Finding the strain along [1-100] under uniaxial stress that gives Al2Ga3Sb5 (R3m) a chosen volume per atom

Here we search for the strain along [1-100] under uniaxial stress that brings the volume per atom of Al2Ga3Sb5 (R3m) to 29.65 Å³, to within 0.03 Å³. Each trial is a calculation with MACE-MPA-0 in MACE 0.3.16. Only -1.5, 0, +1.5 and +3 % are available as settings for the runs, and any answer must be chosen from among them.

The first run is made at 0 % and gives a value of 29.85 Å³. With a value that is too high, we can use what physics tells us to pick the next setting. In this case stretching a crystal usually gives it more volume, which points toward -1.5 %, and that setting gives 29.65 Å³. This is close enough to 29.65 Å³ to count as a match, so no further runs are needed. In total we made two runs.